**Volume per atom of HfSnS4 (P-3m1) as a function of strain along [11-20] under uniaxial stress**

The runs below seek the strain along [11-20] under uniaxial stress at which HfSnS4 (P-3m1) has a volume per atom of 22.25 Å³, within 0.01 Å³. All of them were carried out with PBE+D3(BJ) in the unnamed code. Runs can be carried out at -1, -0.5, 0, +0.5 and +1 % and at no other settings.

The search begins at 0 %, where the result is 22.13 Å³.

The result up to here was too low. Given that stretching a crystal usually gives it more volume, the appropriate next setting was +1 %, and it gave 22.25 Å³.

As this lies within the tolerance of the target, the search ended at this point.